Among 12 single layers, we look for one with an ionisation energy of 4.62 eV, within 0.10 eV, calculating the ionisation energy with optB88-vdW in CP2K 2026.2 for one candidate at a time.

We start from the mean nearest-neighbour distance values of the candidates, which earlier calculations have already provided.

```
candidate,mean nearest-neighbour distance (Å)
Pb8Se5S3,2.7878
W3Se4S2,2.4817
PtSeS,2.4706
PtS2,2.4114
BN,1.4493
ZrHfSe2S2,2.5968
AlCuTe2,2.6985
ZrSeS,2.6217
WMoO4,2.0290
ZnCdCl4,2.5313
PtSe2,2.5422
PtO2,2.0572
```

Earlier work on single layers shows that their mean nearest-neighbour distance and ionisation energy mostly move in opposite directions: a larger mean nearest-neighbour distance tends to mean a lower ionisation energy. This informs our choice. The search starts with ZnCdCl4, which gives 8.16 eV. Being above the target, this calls for a candidate with a larger mean nearest-neighbour distance. Pb8Se5S3, at 2.7878 Å, gives 4.61 eV. This meets the target of 4.62 eV within the tolerance, so the search ends with this crystal.